Which biaxial strain in its plane brings the band gap of Mo2Se3S (single layer) to a set value?

At which biaxial strain in its plane does the band gap of Mo2Se3S (single layer) reach 2.14 eV, within 0.02 eV? You answer this with GLLB-SC calculations in GPAW. The structures come from an earlier relaxation with r2SCAN, not with the method used here. Only the settings -1.6, -0.8, 0, +0.8 and +1.6 % are available for runs.

A first calculation at 0 % gives 2.03 eV. Too low, and with only one point you cannot tell the direction. The next run, at -0.8 %, gives 2.14 eV. That meets the target within the tolerance. The search ends here, after two runs.